# Selection from crystals of two elements by density

Which of 14 crystals of two elements has a density of 12.451 g/cm³, within 0.300 g/cm³, is examined here with WC in Quantum ESPRESSO 7.5, the density being calculated for one candidate at a time. For all candidates the mean atomic mass is available beforehand, as given below.

| candidate | structure | mean atomic mass (u) |
|---|---|---|
| VO | Pm-3m | 33.5 |
| GaN | zinc blende | 41.9 |
| AuSn | NiAs type | 157.8 |
| WAs | wurtzite | 129.4 |
| VO | rock salt | 33.5 |
| SnS2 | I-42d | 60.9 |
| NiCu | P4/mmm | 61.1 |
| FeCo | CsCl type | 57.4 |
| SnC | zinc blende | 65.4 |
| WO | Pm-3m | 99.9 |
| TaMo | Cmmm | 138.4 |
| Y2O3 | P-3m1 | 45.2 |
| HfTe2 | CdI2 type | 144.6 |
| PbTe | rock salt | 167.4 |

The choice of candidates was guided by earlier results for crystals of two elements, according to which those with a higher mean atomic mass mostly show a higher density.

The first candidate is VO (Pm-3m), for which a density of 5.706 g/cm³ is obtained. The value is too low, and WAs, having a higher mean atomic mass of 129.4 u, is therefore examined. It gives 12.627 g/cm³. This crystal is therefore the one that was sought, and the search was concluded after two runs.